Finding the biaxial strain in the (10-10) plane that gives Cu2AgAu (P3m1) a target in-plane stress

At which biaxial strain in the (10-10) plane does the in-plane stress of Cu2AgAu (P3m1) reach 2.23 GPa, within 0.50 GPa? I answer this with PBEsol calculations in GPAW 26.7.0. I can give results for -2.4, -1.2, +1.2 and +2.4 % only, since these are the settings at which runs are possible.

My first run is at +2.4 % and yields 4.39 GPa.

Because more stretching needs more tensile stress and the current value is too high, the next setting to try is −1.2 %. It gives −2.15 GPa.

From a straight line through the last two points, the target should lie at about +1.2 %. The closest setting I can use is +1.2 %, and it gives 2.32 GPa.

It meets the target of 2.23 GPa within the tolerance, so I made no further runs.